The target is a band gap of 5.28 eV, within 0.20 eV, among 10 crystals of four elements. Calculations with HSEsol in VASP 6.6.1 were done for one candidate at a time. All structures had first been relaxed with r2SCAN, and these relaxed structures were then used for the calculations. Below is a table of the candidates with their mean atomic mass, which is already known.

| candidate | mean atomic mass (u) |
|---|---|
| Sc2AlGaSe6 (Cm) | 66.0 |
| Sr2FeBiO6 (P4/mmm) | 53.6 |
| NaLaHf2O6 (Amm2) | 61.5 |
| ZnHgSeS (P3m1) | 94.3 |
| Zn3Cd3Se2S4 (P3m1) | 68.3 |
| MgZn2CdO4 (Amm2) | 41.4 |
| MgHfAl2O6 (R32) | 35.3 |
| Ga2In4As3N3 (P3m1) | 72.1 |
| ZrHfTiO6 (P3m1) | 46.0 |
| Sc2GeTe2Se2 (I-4m2) | 82.2 |

Earlier results for crystals of four elements show that those with a higher mean atomic mass mostly have a smaller band gap, and this was used to guide the choice of candidates.

First, ZnHgSeS was calculated, and the result is 1.13 eV. The result falls short of the target, so Sr2FeBiO6 was chosen for its lower mean atomic mass (53.6 u). It gives 0.00 eV. For Sr2FeBiO6 the value went the wrong way, which shows that the mean atomic mass does not decide everything. The search carries on from here. Since the result is too low, I moved to MgHfAl2O6, whose mean atomic mass is lower at 35.3 u, and this gives 5.36 eV. This is within the tolerance, so this crystal is the one that was being looked for.